For Hg (bcc), the thickness of a film with (001) faces is varied until the minimum direct gap comes to 1.597 eV, within 0.050 eV. The calculations use PBE in CP2K 2026.2. Runs are possible at 3.8, 5.7, 7.6 and 9.4 Å only.

Starting at 3.8 Å gives 2.508 eV.

Too high at the extreme setting, so the next run moves inward. At 7.6 Å the result is 1.739 eV.

Moving further the same way, to 9.4 Å, gives 1.603 eV.

This is within the tolerance, and the search ends after three runs.